Finding the pressure that gives TaN (WC type) a chosen density

Suppose we want the density of TaN (WC type) to be 15.561 g/cm³, within 0.020 g/cm³. At which pressure does this happen? We find out through calculations with PBEsol, run in VASP. Only 0, 3, 6, 9 and 12 GPa are available as settings for the runs, and any answer must be chosen from among them.

To get started, we calculate at 0 GPa and obtain 15.194 g/cm³. Since the result so far is too low and since pressure raises the density, the sensible next step is 6 GPa. Running it gives 15.439 g/cm³. A straight line through the last two runs reaches the target at about 9.0 GPa. The nearest setting available is 9 GPa, and it gives 15.557 g/cm³. This is close enough to 15.561 g/cm³ to count as a match, so no further runs are needed. In total we made three runs.